### Finding the pressure that gives GaB2AsN2 (P3m1) a target lattice parameter a

To find the pressure at which GaB2AsN2 (P3m1) has a lattice parameter a of 3.008 Å (within 0.003 Å), I ran a series of LDA calculations in SIESTA 5.4.2. Please keep in mind that only 0, 2.5, 5, 7.5 and 10 GPa can be computed. Intermediate settings are not accessible.

At 0 GPa, the calculation gives 3.059 Å.
Because pressure usually shortens the lattice parameters, and the current value is too high, the appropriate next step is 5 GPa. The run there gives 3.031 Å.
Drawing a straight line through the two most recent points puts the target near 9.1 GPa, so the next run is at 10 GPa, the closest setting available, and it yields 3.007 Å.
This meets the target within the tolerance. The search is complete after three runs.